This search aims to find which of 11 crystals of space group C2/m that contain sulfur reaches a Debye temperature of 501.93 K, to within 9.00 K. The calculations use PBEsol in the unnamed code, one crystal after another.

Each candidate's volume per atom has been calculated before, and those values are collected below.

\begin{tabular}{lr}
\hline
candidate & volume per atom (Å³) \\
\hline
AlGa2Cu3S6 & 18.723 \\
Cd5PbS6 & 20.574 \\
CdSn5S6 & 23.168 \\
GaInS3 & 21.011 \\
Ti2FeSe2S2 & 15.586 \\
Pb7Te2S5 & 27.773 \\
Ca5SeS4 & 22.913 \\
PbSbS2Br & 27.578 \\
CdPbS2 & 22.660 \\
Zn6Se5S & 17.880 \\
YS2 & 22.137 \\
\hline
\end{tabular}

Earlier results for crystals of space group C2/m that contain sulfur offer a useful guide: among them, a larger volume per atom mostly goes with a lower Debye temperature. That pattern shapes the choice of which candidate to try.

For PbSbS2Br, the first crystal tried, the result is 182.70 K. Being too low, the result points towards a smaller volume per atom, so Ti2FeSe2S2 is tried next. Its volume per atom is 15.586 Å³, and it yields 500.52 K. That falls inside the tolerance, so this is the crystal the search set out to find.